The band gap of InSbTe3 (single layer) depends on the biaxial strain in its plane. Using PBEsol in GPAW, we search for the setting that brings it to 0.30 eV, within 0.01 eV. Only the settings 0, +0.8, +1.6 and +3.2 % can be used in the calculations.

The run at 0 % serves as a starting point and gives 0.26 eV. An extreme setting was tried first. Its result falls short of the target, which leaves settings on one side only. Next: +1.6 %, with 0.35 eV. According to a straight line through the last two points, the target lies at roughly +0.71 %. At +0.8 %, the nearest available setting, the value is 0.30 eV. The result falls within the tolerance, and the search stops after three runs.